The task was to find the pressure that brought the lattice parameter c of Ti2NiMo3 (Cm) to 8.38 Å, within 0.01 Å. Each run was a PBE calculation done in VASP. We could only run calculations at 0, 1.5, 3 and 6 GPa, so we limited the search to these settings.

We started at 0 GPa and got 8.45 Å.

At this point the value was too high. We knew that pressure usually shortens the lattice parameters, so we chose 3 GPa as the next setting, on the side that this pointed to. It gave 8.42 Å.

A linear estimate from the last two runs put the target near 7.0 GPa. We used 6 GPa, the closest setting we could take, and obtained 8.38 Å.

Since this was close enough to the target of 8.38 Å, no further runs were needed.